The task is to find, among 10 films with (001) faces, a crystal whose ionisation energy is 5.19 eV within 0.09 eV. Each candidate is calculated in turn with r2SCAN, using VASP 6.6.1.

From earlier calculations, the band gap of each candidate is already known, as listed below.

| candidate | crystal structure | film | band gap (eV) |
|---|---|---|---|
| PtSnSe(001) | P2_13 | 12.7 Å | 0.6 |
| Li9Bi2Sb(001) | Immm | 14.0 Å | 1.2 |
| RuS2(001) | Pa-3 | 5.6 Å | 1.1 |
| InI(001) | Cmcm | 4.7 Å | 2.3 |
| Sc2TaNbO8(001) | Immm | 3.4 Å | 2.6 |
| Si3Sn(001) | Cmcm | 6.0 Å, H-capped | 1.7 |
| TiO2(001) | Pnma | 4.5 Å | 2.6 |
| MoO2(001) | Fd-3m | 8.1 Å | 0.3 |
| InAs(001) | Pa-3 | 3.7 Å | 2.0 |
| NaCl(001) | rock salt | 8.4 Å | 5.9 |

Earlier results for films with (001) faces show that those with a larger band gap mostly have a higher ionisation energy. We use this to guide the choice.

Starting with TiO2(001), the calculation gives 6.65 eV. To bring the value down, we move to MoO2(001), whose band gap of 0.3 eV is smaller. Its result is 4.40 eV. Drawing a straight line through the two most recent results, we expect the target near a band gap of 1.1 eV. The closest remaining candidate is RuS2(001), at 1.1 eV, which yields 5.13 eV. With this result we have found the crystal sought, and the search ends.